Screening crystals that contain indium by band gap

This search uses LDA in CP2K to calculate the band gap of 11 crystals that contain indium, one at a time, until one comes to 0.17 eV within 0.04 eV. For the record, r2SCAN was used to relax the crystal structures before these values were calculated.

Each candidate's mean atomic mass is already available. Here they are.

```json
[
  {"candidate": "Al2In2BP5 (Cm)", "mean atomic mass (u)": 44.93},
  {"candidate": "Al2GaIn5N8 (Cm)", "mean atomic mass (u)": 50.62},
  {"candidate": "In2CuSnO6 (P-6m2)", "mean atomic mass (u)": 50.79},
  {"candidate": "YScInN3 (Cm)", "mean atomic mass (u)": 48.45},
  {"candidate": "Al2GaIn3Sb4As2 (C2)", "mean atomic mass (u)": 92.09},
  {"candidate": "Al2GaInN4 (Cm)", "mean atomic mass (u)": 36.82},
  {"candidate": "In6AsP5 (C222)", "mean atomic mass (u)": 76.56},
  {"candidate": "Ti4AlInC2 (P-6m2)", "mean atomic mass (u)": 44.66},
  {"candidate": "In5BN6 (P31m)", "mean atomic mass (u)": 55.75},
  {"candidate": "In6Sb3As2P (Cm)", "mean atomic mass (u)": 102.92},
  {"candidate": "In2NiO4 (spinel)", "mean atomic mass (u)": 50.33}
]
```

For crystals that contain indium, earlier data suggest the mean atomic mass and the band gap mostly move in opposite directions: a higher mean atomic mass usually means a smaller band gap. This steers the search. For the first candidate, YScInN3, the calculated band gap is 0.90 eV. Too high, so the next pick has a higher mean atomic mass. That is In6AsP5, at 76.56 u, and it comes out at 0.17 eV. This is the crystal we were looking for, found after two runs.